The target is a minimum direct gap of 2.5 eV for Ta2NbAsO10 (Amm2), with a tolerance of 0.1 eV. We vary the biaxial strain in the (001) plane and compute each setting with PBEsol in SIESTA. The crystal structures stem from an earlier relaxation with PBE. We restrict the calculations to the settings -1.5, 0, +1.5 and +3 %, since the setup admits no others.

Starting at 0 %, we find 3.0 eV. We are above the target and do not yet know the direction, so we probe +3 %. The result is 2.5 eV. This lies within the tolerance, and the search ends after two runs.